### Matching a wanted density within a set of crystals of two elements

Calculations with PBEsol in the unnamed code were made one candidate at a time to find which of 9 crystals of two elements had a density of 6.6 g/cm³, with a tolerance of 0.2 g/cm³. Before the search, the mean atomic mass of every candidate was available. These values are listed in the table that follows.

| candidate | structure | mean atomic mass (u) |
|---|---|---|
| AlB2 | P6/mmm | 16.20 |
| MoC | WC type | 53.98 |
| Zr3Si | P4_2/n | 75.44 |
| Ga2S3 | I4_1md | 47.13 |
| Nb2C | Pnnm | 65.94 |
| SiO2 | P2_1/c | 20.03 |
| Ge2Sn | P3m1 | 87.99 |
| Ge3N4 | P31c | 39.13 |
| SrSn3 | Cu3Au type | 110.94 |

Earlier results for crystals of two elements had shown that those with a higher mean atomic mass mostly had a higher density, and this guided the choice.

The search began with Ga2S3, which gave 3.3 g/cm³.

This was too low, so a crystal with a higher mean atomic mass was taken next: Ge2Sn, whose mean atomic mass was 87.99 u. It gave 5.5 g/cm³.

A straight line through the two most recent results met the target at a mean atomic mass of about 108.42 u. Since SrSn3 came nearest with 110.94 u, it was taken next and gave 6.7 g/cm³.

The crystal examined last was accordingly the one being looked for.